At which biaxial strain in the (001) plane does the volume per atom of ScGaN2 (P4/mmm) reach 11.484 Å³, within 0.030 Å³? We answer this with a series of PET-OMat-S calculations in UPET. Runs were possible at 0, +1.5, +3 and +4.5 % and at no other settings, which limits the question to these points.

We begin at 0 %, which yields 10.831 Å³. The value so far was too low. Because stretching a crystal usually gives it more volume, the next run used +1.5 %, which gave 11.033 Å³. A straight line through the last two runs reaches the target at about +4.8 %. The nearest available setting is +4.5 %, which gives 11.463 Å³. The value is therefore acceptable, and the search concludes after three runs in total.